Among 8 crystals of space group Cmcm, one with a band gap of 1.9 eV, within 0.1 eV, is sought. The band gap is obtained with PBE+D3(BJ) in Quantum ESPRESSO 7.5, one candidate per run. All structures had previously been relaxed with PBE.

The mean atomic mass is already known for every candidate and is listed below.

<table>
<tr><th>candidate</th><th>mean atomic mass (u)</th></tr>
<tr><td>ZnSeO4</td><td>35</td></tr>
<tr><td>K2AgAs</td><td>65</td></tr>
<tr><td>MgSeO4</td><td>28</td></tr>
<tr><td>CuSeO4</td><td>34</td></tr>
<tr><td>K2AgP</td><td>54</td></tr>
<tr><td>CdSeO4</td><td>43</td></tr>
<tr><td>K4Sb3</td><td>75</td></tr>
<tr><td>K4SbP2</td><td>49</td></tr>
</table>

The candidates are crystals of space group Cmcm. For such crystals of space group Cmcm, earlier results link a higher mean atomic mass with a smaller band gap in most cases. The choice relies on this link.

The search starts with MgSeO4, which gives 2.9 eV. The value exceeds the target, so the search moves to a higher mean atomic mass. CdSeO4, at 43 u, gives 1.7 eV. On a linear estimate, the target corresponds to a mean atomic mass of about 40 u. Among the candidates not yet tried, ZnSeO4 is closest with 35 u. Its result is 1.9 eV. With this result the target of 1.9 eV is met, and the search stops after three runs.